The runs below search 10 crystals of three elements for one with a minimum direct gap of 2.1 eV, within 0.2 eV. Candidates are taken in turn, and each is calculated with PBE in GPAW. The calculations start from crystal structures that had previously been relaxed with PBEsol. The following table lists the candidates together with their mean atomic masses, which were available beforehand.

```
candidate         structure  mean atomic mass (u)
ZrSiO4                I-4m2                    31
Ge2TeS                   Cm                    76
YAlO3      cubic perovskite                    33
NaTaO3                  R-3                    50
Cu2PbO2                C2/c                    73
Si2CO6                 C222                    18
Cd2SnO4                Pbam                    58
MgZn3O4                P3m1                    36
Ti2GeO6                  C2                    29
MoTe2O9               P-3m1                    41
```

For crystals of three elements, earlier results show that the mean atomic mass and the minimum direct gap mostly move in opposite directions, with a higher mean atomic mass usually meaning a smaller minimum direct gap. This pattern guided which candidates were tried.

The search begins with ZrSiO4, and the calculation gives 3.5 eV. To bring the value down, the search turns to MoTe2O9, which has a higher mean atomic mass of 41 u. Its result is 0.7 eV. From a straight line through the previous two points, the target should correspond to a mean atomic mass of about 36 u. The candidate nearest to this is MgZn3O4, with 36 u, which gives 1.2 eV. The value falls short, so YAlO3 is calculated next, as its mean atomic mass of 33 u is lower. This gives 3.5 eV. The search therefore closed without finding a suitable crystal. Both the rule that guided it and the values obtained so far suggest a mean atomic mass between 33 u and 36 u, yet none of the candidates still untried lies within those bounds. The value for MgZn3O4, 1.2 eV, was the closest one reached.